Finding the right biaxial strain in the (110) plane for a chosen mean nearest-neighbour distance in Si5GeN8 (I-4)

The goal is a mean nearest-neighbour distance of 1.757 Å for Si5GeN8 (I-4), give or take 0.001 Å. The question is what biaxial strain in the (110) plane gets there. We use r2SCAN calculations in VASP to find out. Runs were possible at a fixed set of settings only. These were -2, -1, 0, +1 and +2 %.

At 0 %, the calculation gives 1.745 Å. It is known that stretching a crystal usually moves its atoms apart. With the value too low, the search turns to +2 %. The result there is 1.757 Å. This is close enough to the target of 1.757 Å. The search stops after two runs.